Goal: find the share of Zr replaced by In at which ZrN (rock salt) has a lattice parameter c of 4.58 Å, give or take 0.01 Å. Method: PBE in GPAW 26.7.0. For this check, the available settings are 0, 33.3, 66.7 and 100 %, so the answer has to come from one of those.

At 100 % the result is 4.70 Å.

The value from the first run is too high, and that run used the end setting of the range. So the only settings worth trying are on the opposite side. With 66.7 % the result is 4.69 Å.

Good direction, too small a step. At 33.3 % the result is 4.61 Å.

Right direction, not far enough yet. Going on to 0 % gives 4.58 Å.

Good enough. The search ends here, after four runs in total.